This study seeks the pressure that brings the lattice parameter a of WMoO4 (Cm) to 9.99 Å, within 0.02 Å, by means of rev-vdW-DF2 calculations with CP2K. In the present work, only the settings 0, 1, 2, 3 and 4 GPa were accessible to calculation.

A first calculation is made at 4 GPa, giving 9.60 Å. The value obtained so far is too low. Since pressure usually shortens the lattice parameters, the next run used 3 GPa, which gave 9.67 Å. Moving further in the same direction, a run at 2 GPa is performed, giving 9.75 Å. From a linear estimate through the last two points, the target is expected near -1.0 GPa. We therefore run at 0 GPa, the closest available setting, and obtain 9.99 Å. The value thus meets the target of 9.99 Å within the stated tolerance, and the search ends here after four runs.

The table below lists each of the runs discussed, in the order of execution.

```
pressure (GPa),a (Å)
4,9.60
3,9.67
2,9.75
0,9.99
```